Using PBEsol in the unnamed code, the phonon-limited resistivity at 300 K is calculated for one candidate after another, in order to find which of 11 crystals that contain carbon reaches 25.7 μΩ cm within 0.8 μΩ cm.

For each candidate, the Drude plasma energy has already been calculated. The values are as follows.

| candidate | Drude plasma energy (eV) |
|---|---|
| Ti3C2 (P-3m1) | 3.110 |
| Mo2SiC (P-6m2) | 3.995 |
| Li2YB2C (I4/mmm) | 4.018 |
| TaNbC (P3m1) | 3.000 |
| Hf3CN2 (Immm) | 7.225 |
| ZrTaCN (R3m) | 6.781 |
| NbWC (Pmn2_1) | 5.184 |
| Hf2TiC2N (P3m1) | 5.016 |
| V2C (CdI2 type) | 2.476 |
| ZrHf2C2N (P-3m1) | 5.283 |
| Ti2NbCN2 (I4/mmm) | 6.478 |

Among crystals that contain carbon, the phonon-limited resistivity at 300 K has in earlier results mostly fallen as the Drude plasma energy rises, and the search is guided accordingly.

For Li2YB2C, the first candidate, the calculation gives 34.3 μΩ cm.

Since the value is too high, a candidate with a higher Drude plasma energy is chosen, namely ZrHf2C2N (5.283 eV). The calculation gives 10.5 μΩ cm.

Since the value is too low, a candidate with a lower Drude plasma energy is chosen, namely Hf2TiC2N (5.016 eV). The calculation gives 14.5 μΩ cm.

Since the required Drude plasma energy should lie between 4.018 eV and 5.016 eV, as the results and the guiding rule indicate, and since no untried candidate has a Drude plasma energy in that interval, the search closes without a result. The closest value found was Li2YB2C's, 34.3 μΩ cm.